For AlP (zinc blende), find the share of Al replaced by Ga at which the density comes to 2.8 g/cm³ within 0.1 g/cm³. Each run is a calculation with PBEsol+D3(BJ) in GPAW. Runs can be done only at 0, 25, 50, 75 and 100 %.

To begin, 75 % is tried, giving 3.7 g/cm³.

Since the value is too high and a single run gives no direction, a second run follows at 100 %, with 4.2 g/cm³.

A straight line through the last two runs reaches the target at about 30 %. The nearest available setting is 25 %, which gives 2.8 g/cm³.

Here the result meets the target of 2.8 g/cm³ within the tolerance, and the search is finished.